The task is to pick from 11 crystals of three elements the one whose bulk modulus is 78 GPa, to within 7 GPa. Each candidate in turn is calculated with PET-OMat-S, using UPET. We already know the mean nearest-neighbour distances from earlier calculations. They are:

| candidate | structure | mean nearest-neighbour distance (Å) |
|---|---|---|
| PdPt5Si3 | C2 | 2.48 |
| Cu3Pt3Si2 | Pmmm | 2.59 |
| TaMoN2 | P4/mmm | 2.19 |
| Ge5Te3Se2 | R-3m | 2.92 |
| WMoO6 | P6/mmm | 1.92 |
| Nb4C4N | Cm | 2.17 |
| Co2NiCu | P-6m2 | 2.47 |
| LaCu4Pd | R3m | 2.65 |
| CoNi2Cu | R-3m | 2.47 |
| CoNi6Pt | Pmm2 | 2.48 |
| RbGa6Au4 | P-6m2 | 2.78 |

A guide for crystals of three elements: when the mean nearest-neighbour distance is larger, the bulk modulus is mostly lower. Earlier results show this.

First comes Cu3Pt3Si2, with a result of 185 GPa.

The result exceeds the target, so a larger mean nearest-neighbour distance is needed. Ge5Te3Se2 has 2.92 Å and gives 46 GPa.

Assuming a straight line through the last two results, the target lies at a mean nearest-neighbour distance of about 2.84 Å. We pick RbGa6Au4, whose mean nearest-neighbour distance of 2.78 Å is closest, and get 61 GPa.

With a straight line through the last two results, we expect the target near a mean nearest-neighbour distance of 2.62 Å. We take LaCu4Pd (2.65 Å) and get 96 GPa.

After four runs, no crystal reached the target of 78 GPa. The results and the search rule point to a mean nearest-neighbour distance between 2.65 Å and 2.78 Å. None of the untried candidates falls there. The closest was RbGa6Au4, with 61 GPa.